### Control of mean nearest-neighbour distance in Mg3ZnO4 (P3m1) by biaxial strain in the (11-20) plane

In this example, runs with PBEsol in GPAW are made at different settings of biaxial strain in the (11-20) plane until the mean nearest-neighbour distance of Mg3ZnO4 (P3m1) lies within 0.002 Å of 1.968 Å. Calculations are available only at the following settings: -3, -1.5, 0, +1.5 and +3 %.

At 0 %, the starting point, the result is 1.976 Å. The current value is too high, and stretching a crystal usually moves its atoms apart. Accordingly, -1.5 % is chosen next. It gives 1.967 Å. This is within the tolerance, so the search ends. If the runs are interpolated, the setting that gives exactly 1.968 Å is about -1.33 %.